**Identifying a candidate with the required effective electron mass among crystals that contain germanium**

Among 10 crystals that contain germanium, one is sought whose effective electron mass equals 0.412 mₑ to within 0.008 mₑ. Calculations with GLLB-SC in GPAW are made for a single candidate at a time. Note on method: the structures were relaxed with rev-vdW-DF2 ahead of, and independently of, the calculations reported here. Earlier calculations give the following values of minimum direct gap for the candidates.

```
candidate          minimum direct gap (eV)
Ge7SnSe6S2 (Pm)                        1.5
GeO (Cmc2_1)                           3.6
GeSnSb4Te8 (C2/m)                      0.3
GePbSeS (Pm)                           1.3
Ge2TeSe (Pmc2_1)                       0.8
Ge2Pb2TeSe3 (Pm)                       1.0
GeSnBi4Se8 (C2/m)                      0.7
Ge3PbSe2S2 (Imm2)                      0.7
Ge4Se3S (Pm)                           1.6
Ge2BrN (Pmn2_1)                        1.6
```

Earlier results for crystals that contain germanium show that those with a larger minimum direct gap mostly have a larger effective electron mass, and this guides the choice of candidates.

First to be calculated is Ge2Pb2TeSe3, with an effective electron mass of 0.314 mₑ.

The result lies below the target. The next choice, Ge4Se3S, has a larger minimum direct gap of 1.6 eV and gives 0.262 mₑ.

The result for Ge4Se3S moved away from the target, against the rule of thumb, so the minimum direct gap is evidently not the only factor. The search continues. Since the result is below the target, GeO is chosen next for its larger minimum direct gap of 3.6 eV. Its result is 0.416 mₑ.

This crystal is therefore the one being looked for.